HfNiGe (half-Heusler): the biaxial strain in the (001) plane at which a target in-plane stress is reached

The in-plane stress of HfNiGe (half-Heusler) is to be brought to -6.279 GPa, within 0.500 GPa, by choice of the biaxial strain in the (001) plane. Runs at several settings are calculated with PBE in CP2K. The runs are restricted to -2, -1, +1 and +2 %.

At -1 %, a value of -2.813 GPa is found in the first run.

Because more stretching needs more tensile stress, a value that is too high indicates on which side the next setting should lie. The setting -2 % was taken and yielded -5.940 GPa.

Since the tolerance is satisfied, the search stops at this point, after two runs.